# Adjusting biaxial strain in the (001) plane to set the density of AlGa2As3 (Imm2)

The question was at which biaxial strain in the (001) plane the density of AlGa2As3 (Imm2) reached 4.71 g/cm³, within 0.01 g/cm³. It was answered with PBEsol calculations in GPAW. Runs were available for -1.6, -0.8, 0, +0.8 and +1.6 %, and only for these.

A first run was made at -1.6 %. It gave 4.79 g/cm³.

The value so far was too high. Because stretching a crystal usually lowers its density, the next run used 0 %, which gave 4.71 g/cm³.

The result lay within the tolerance of the target, so no further runs were made.